Volume per atom across crystals of space group Fm-3m: finding a match to the target

The question is which of 10 crystals of space group Fm-3m has a volume per atom of 17.29 Å³, within 1.00 Å³. The volume per atom is calculated for one candidate at a time with PBEsol in VASP.

Below are the candidates together with their mean atomic mass, which is known already.

| candidate | mean atomic mass (u) |
|---|---|
| K2InTlF6 | 51.1 |
| Na3Ga | 34.7 |
| Ca3Y | 52.3 |
| Ti3Ta | 81.1 |
| Cs2InAgBr6 | 96.8 |
| ZnSnI6 | 118.2 |
| Cs2SnBr6 | 96.0 |
| SrHfBr6 | 93.2 |
| ZrF6 | 29.3 |
| PbTeI6 | 137.0 |

Among crystals of space group Fm-3m, earlier results indicate that a higher mean atomic mass usually goes with a larger volume per atom. That trend is used to guide the search. For the first candidate, Na3Ga, the calculated volume per atom is 26.64 Å³. As the result lies above the target, the search continues with ZrF6, where the mean atomic mass is lower at 29.3 u, and obtains 17.34 Å³. This is the one we were after, which ends the search after two runs.